Search over the strain along [1-100] under uniaxial stress for a target uniaxial stress in NiO (R-3m)

We determine the strain along [1-100] under uniaxial stress at which the uniaxial stress of NiO (R-3m) reaches −2.74 GPa within 0.50 GPa, using r2SCAN calculations in the unnamed plane-wave code. Calculations are available only at the following settings: -2, -1, +1 and +2 %.

The first run, at +2 %, gives 4.79 GPa.

The result so far is too high. Given that more stretching needs more tensile stress, −1 % is chosen next and yields −2.42 GPa. With this result inside the tolerance, the search concludes after two runs.